Using LDA in SIESTA, I searched for the pressure at which the volume per atom of BaO (rock salt) equals 19.15 Å³, within a tolerance of 0.06 Å³. Runs are possible only at the following settings: 0, 1.5, 3 and 6 GPa.

The first run, at 0 GPa, gave 20.31 Å³.

It is known that pressure lowers the volume per atom. As the value was too high, the next run used 3 GPa, and the result was 19.66 Å³.

On a straight line through the two latest runs, the target falls at about 5.4 GPa. The run at 6 GPa, the closest available, gave 19.11 Å³.

At 6 GPa the value of 19.11 Å³ meets the target of 19.15 Å³, and the search was complete after three runs.